# Screening crystals that contain indium for a specified maximum zone-centre phonon frequency without LO shift

The question in this section is which of 11 crystals that contain indium has a maximum zone-centre phonon frequency without LO shift of 205.73 cm⁻¹, to within 20.00 cm⁻¹. The maximum zone-centre phonon frequency without LO shift was calculated one candidate at a time with PET-OMat-S in UPET. The table below gives the mean atomic mass of every candidate, which was known beforehand.

```
candidate          mean atomic mass (u)
YIn2N3 (C2/c)                        60
LiInAuSn (F-43m)                    109
In5SbP4 (I-4m2)                      82
Sc3InN4 (P4/mmm)                     38
Ga2In2BiP3 (Cm)                      84
Mn2GaInNi4 (R-3m)                    66
GaIn2Sb2N (P3m1)                     93
Mn4AlInC2 (P-6m2)                    48
MnInNi2 (Heusler)                    72
InCuSnBi (P3m1)                     127
Zr3Ta3In4 (Amm2)                    128
```

The choice of candidates was guided by earlier results for crystals that contain indium, in which a higher mean atomic mass is mostly accompanied by a lower maximum zone-centre phonon frequency without LO shift.

The first candidate is GaIn2Sb2N, and its maximum zone-centre phonon frequency without LO shift comes out as 469.55 cm⁻¹. The value is above the target, so the next candidate has a higher mean atomic mass. This is InCuSnBi (127 u), which gives 134.03 cm⁻¹. As this is too low, a crystal with a lower mean atomic mass was needed, and LiInAuSn, at 109 u, gives 209.01 cm⁻¹. The result is within the tolerance of the target, which means this is the crystal being looked for. The search took three runs.